Which of 8 crystals that contain copper has an elastic constant C12 of 48 GPa, within a tolerance of 3 GPa? To answer this, the elastic constant C12 of individual candidates is calculated in turn with PBEsol in VASP 6.6.1. The following table lists the volume per atom of the candidates, taken from earlier calculations.

```
candidate                  volume per atom (Å³)
MgCuPdSn (F-43m)                           16.1
LaCu5 (P6/mmm)                             15.2
LaCuO3 (cubic perovskite)                  11.2
Al2InCuO4 (P-6m2)                          10.8
ZnCdCu2O4 (P4/mmm)                         10.4
CuBO2 (I-42d)                               8.0
Li2CuBi (Heusler)                          16.4
Cu3IO (Pm-3m)                              14.4
```

For crystals that contain copper, previous results suggest that the volume per atom and the elastic constant C12 tend to move in opposite directions: those with a larger volume per atom mostly have a lower elastic constant C12. This serves as a guide in the present search. The search begins with LaCu5, for which the calculation gives 83 GPa. This value is too high, so a crystal with a larger volume per atom is considered next: Li2CuBi, whose volume per atom is 16.4 Å³. It gives 49 GPa. The deviation from the target lies within the tolerance. This crystal is accordingly the one sought, found after two runs.